**A target volume per atom among crystals that contain palladium**

We look for a volume per atom of 19.7 Å³, within 0.4 Å³, among 15 crystals that contain palladium. The candidates are calculated one after the other with PBEsol, run in the unnamed plane-wave code. The mean atomic mass of every candidate is known beforehand and is shown below.

```json
[
  {"candidate": "NiPd (R-3m)", "mean atomic mass (u)": 82.56},
  {"candidate": "Ag2AuPd (P-6m2)", "mean atomic mass (u)": 129.78},
  {"candidate": "Ag3Pd (I4/mmm)", "mean atomic mass (u)": 107.51},
  {"candidate": "CuPd5Sn6 (P-3m1)", "mean atomic mass (u)": 108.99},
  {"candidate": "InAu2Pd (P3m1)", "mean atomic mass (u)": 153.79},
  {"candidate": "BaPdO3 (P6_3/mmc)", "mean atomic mass (u)": 58.35},
  {"candidate": "NiPd (P4/mmm)", "mean atomic mass (u)": 82.56},
  {"candidate": "Zr2TiPdSi4 (Pm)", "mean atomic mass (u)": 56.13},
  {"candidate": "InAuPd2Sn (P3m1)", "mean atomic mass (u)": 128.67},
  {"candidate": "PdRu3Si3Ge (Pm)", "mean atomic mass (u)": 70.81},
  {"candidate": "Pd3PtTe2Se2S4 (P1)", "mean atomic mass (u)": 87.98},
  {"candidate": "Cu3Pd (P6_3/mmc)", "mean atomic mass (u)": 74.26},
  {"candidate": "In3Au2PdSn6 (Cm)", "mean atomic mass (u)": 129.76},
  {"candidate": "NiPdGe (P4/nmm)", "mean atomic mass (u)": 79.25},
  {"candidate": "LiCdPd6 (P4/mmm)", "mean atomic mass (u)": 94.73}
]
```

Among crystals that contain palladium, a higher mean atomic mass has mostly gone with a larger volume per atom in earlier results. This helps us decide which candidate to try.

We start the search with Cu3Pd and obtain 12.2 Å³. That is too low, so next we pick a crystal with a higher mean atomic mass: In3Au2PdSn6, at 129.76 u. It gives 24.9 Å³. A linear estimate from the last two results points to a mean atomic mass of about 107.04 u. Among the remaining crystals, Ag3Pd is closest at 107.51 u, and it yields 16.0 Å³. Following the straight line through the last two results leads to a mean atomic mass near 116.76 u. The best match left is CuPd5Sn6, at 108.99 u. Its value is 19.5 Å³. The result lies within the tolerance, so we have found the crystal we wanted after four runs.